This section determines which strain along [0001] under uniaxial stress brings the density of BaTiO3 (R3m) to 5.807 g/cm³ within 0.010 g/cm³, using PET-OMat-S in UPET 0.3.1. Calculations are available only at -2, -1, 0, +1 and +2 %.

A first calculation at 0 % yields 5.708 g/cm³.

So far the value is too low. It is known that stretching a crystal usually lowers its density. The next run accordingly used −1 % and obtained 5.756 g/cm³.

A straight line through the last two runs reaches the target at about −2.1 %. The nearest available setting is −2 %, which gives 5.803 g/cm³.

The value falls within the tolerance, which ends the search after three runs.